## Finding a crystal with a target formation energy among crystals that contain niobium

The aim is to find, among 14 crystals that contain niobium, a crystal whose formation energy is -1.90 eV/atom to within 0.10 eV/atom. The formation energy was computed with PBEsol in Quantum ESPRESSO, one candidate at a time. For each candidate, the volume per atom is already known from earlier calculations, as listed below.

```
candidate              volume per atom (Å³)
Nb2CoCuSn2 (P3m1)                      16.4
NbFeSb (half-Heusler)                  17.0
K3NbO8 (I-42m)                         14.8
NaNbO3 (P4/mbm)                        11.9
Ti3Nb2N5 (R-3m)                         9.8
Nb8Ni2SiSn (P422)                      16.5
TiTaNbAl5 (P4/mmm)                     15.9
TaNb3N4 (C2/m)                         10.5
Nb7V (I4/mmm)                          17.0
Ba3SrNb2O9 (P-3m1)                     15.4
Nb15In (Pm-3m)                         17.7
Ta3Nb3CN5 (P4mm)                       10.6
K2NbBiO6 (P4/mmm)                      13.7
Na2NbNO6 (R32)                         14.5
```

In earlier results for crystals that contain niobium, the volume per atom and the formation energy mostly rise together, so that a larger volume per atom goes with a higher formation energy. We use this to pick candidates.

For the first candidate, Nb15In, the calculation yields a formation energy of -0.01 eV/atom. Too high a value calls for a smaller volume per atom. The next candidate is NaNbO3, at 11.9 Å³, and it gives -2.57 eV/atom. A linear estimate from the last two results places the target near a volume per atom of 13.4 Å³. The closest remaining candidate is K2NbBiO6, at 13.7 Å³, which gives -1.83 eV/atom. This crystal satisfies the target of -1.90 eV/atom, which ends the search.